# Band gap of CsPbI3 (P4/mbm) as a function of biaxial strain in the (001) plane

The aim is to set the biaxial strain in the (001) plane so that CsPbI3 (P4/mbm) reaches a band gap of 1.70 eV, to within 0.01 eV. Calculations with PBE in VASP are used for this. Bear in mind that the runs are limited to -2, -1, 0, +1 and +2 %.

To begin, we take 0 %. This yields 1.59 eV. The result lies below the target, and one run gives no direction. So we also run at -1 %, which gives 1.53 eV. Fit a straight line to the last two points. It meets the target at about +1.8 %. So the next run is at +2 %, the nearest setting, and gives 1.70 eV. That lies within the tolerance. The search is complete after three runs.